Using the unnamed code with PBEsol, 14 crystals that contain zinc are screened one at a time for an electron mean free path at 300 K of 11.2 nm, within 0.8 nm. From earlier calculations, the Drude plasma energy of each candidate is:

| candidate | structure | Drude plasma energy (eV) |
|---|---|---|
| HfZn2 | cubic Laves | 3.936 |
| Y3Mg2Zn | P-3m1 | 3.011 |
| Y3Zn2Ag | P4/mmm | 3.176 |
| ZrZn2 | cubic Laves | 4.048 |
| ZnNi | P4/mmm | 6.403 |
| LaZn5 | P6/mmm | 4.152 |
| ZnCu | Pmma | 9.405 |
| Sc3ZnO | Pm-3m | 3.047 |
| ZnIn2 | fluorite | 8.633 |
| LaZnSi | P6_3/mmc | 3.498 |
| ZnCu | CsCl type | 9.762 |
| Y3Zn2Cu | P4/mmm | 3.431 |
| Li3Zn2 | R-3m | 6.471 |
| ZnCu | NiAs type | 9.072 |

Earlier results for crystals that contain zinc show that those with a higher Drude plasma energy mostly have a longer electron mean free path at 300 K. This guides the choice of candidates.

1. Run 1: ZnCu (CsCl type), with 16.6 nm.
2. With the result too high, the search moves to ZnIn2, whose Drude plasma energy is 8.633 eV, a lower value. It yields 11.4 nm.

Target of 11.2 nm met. This crystal is the one the search was after.